### Target mean nearest-neighbour distance for AlGa2As3 (P3m1): a scan over biaxial strain in the (0001) plane

The target is a mean nearest-neighbour distance of 2.4362 Å for AlGa2As3 (P3m1), with a tolerance of 0.0010 Å. The setting varied is the biaxial strain in the (0001) plane. Each run uses PET-OMAD-S+D3(BJ) in UPET. Runs were possible only at the settings -1.5, 0, +1.5 and +3 %.

Run one is at 0 %, with a result of 2.4283 Å. The value obtained so far is too low. Since stretching a crystal usually moves its atoms apart, the search moves to +3 %. This run gives 2.4365 Å. This is close enough to the target value of 2.4362 Å. The search therefore ends.